## On the strain along [0001] under uniaxial stress at which Al4InAs3P2 (R3m) attains a set volume per atom

For Al4InAs3P2 (R3m), the strain along [0001] under uniaxial stress is varied until the volume per atom equals 23.12 Å³ within 0.02 Å³. All runs use PBEsol in VASP 6.6.1. Runs can be performed at the following settings only: -1, 0, +1 and +2 %.

A first run at 0 % gives 22.86 Å³.

The value so far is too low. Since stretching a crystal usually gives it more volume, +2 % was run next. It gave 23.12 Å³. With this, the target of 23.12 Å³ is matched within the tolerance. The search ends here.